Which of these 8 crystals that contain bromine has a density of 6.821 g/cm³, within 0.200 g/cm³? We find out by calculating one candidate after another with PBEsol in ABINIT 10.8.3.

The table lists the known mean atomic mass of each candidate.

```
candidate,structure,mean atomic mass (u)
Ag4IBr3,Pm-3m,99.76
LiBr,rock salt,43.42
Cs3BiSbBr9,P3m1,103.47
LiBr,wurtzite,43.42
RbLiBrCl,R3m,51.94
LiH2BrO,Cmcm,20.97
Rb2Li2Br2O,I4/mmm,51.52
Ag2IBr,P4/mmm,105.64
```

In earlier results for crystals that contain bromine, mean atomic mass and density mostly rise together: a higher mean atomic mass, a higher density. That tells us where to look.

The first run, for Rb2Li2Br2O, gives 3.637 g/cm³. The result is below the target, so we move to a higher mean atomic mass. Ag2IBr has 105.64 u and gives 7.009 g/cm³. That fits, so the search stops with this crystal after two runs.